This search determined the strain along [001] under uniaxial stress at which the transverse strain of Zn6WTeN8 (Pm) equalled 0.7 % within 0.1 %, using PBEsol in VASP. At no setting other than -2.4, -1.2, +1.2 and +2.4 % was a run possible.

The search began at -1.2 %, where the calculation gave 0.4 %. The result up to this point was too low. Because a crystal that is stretched in one direction usually shrinks across it, the setting was changed to -2.4 %. This gave 0.7 %. This was within the tolerance, and the search ended.